Using PBEsol in the unnamed code, candidates from 11 crystals of space group P-3m1 are calculated in turn to find a maximum zone-centre phonon frequency without LO shift of 385.50 cm⁻¹, within 20.00 cm⁻¹.

Volume per atom of each candidate, from earlier calculations:

| candidate | volume per atom (Å³) |
|---|---|
| TiNbN2 | 9.9 |
| Hf2TiCN2 | 11.0 |
| Gd2SeO2 | 17.5 |
| TaMo2C2N | 10.4 |
| In2CuAg | 20.1 |
| In3Rh2 | 18.9 |
| Co2PtSi6 | 13.6 |
| HfNb2 | 18.6 |
| AgSn | 21.4 |
| Fe2Si | 10.4 |
| AlCu2Ag | 13.7 |

Among crystals of space group P-3m1, a larger volume per atom has mostly gone with a lower maximum zone-centre phonon frequency without LO shift in earlier results, so that guides which candidate to try.

The first candidate is TiNbN2. Its maximum zone-centre phonon frequency without LO shift comes out as 691.19 cm⁻¹.

The value lies above the target. A larger volume per atom is called for, and HfNb2, at 18.6 Å³, gives 189.90 cm⁻¹.

To raise the result, the next crystal has a smaller volume per atom: AlCu2Ag, at 13.7 Å³. Its calculation gives 322.34 cm⁻¹.

A linear estimate from the last two results points to a volume per atom near 11.4 Å³. The closest remaining candidate is Hf2TiCN2, at 11.0 Å³, which gives 642.91 cm⁻¹.

Linear estimate from the last two results: a volume per atom of about 13.2 Å³. Next is Co2PtSi6 (13.6 Å³), the closest left, with 390.97 cm⁻¹.

The search ends here, with this crystal as the answer.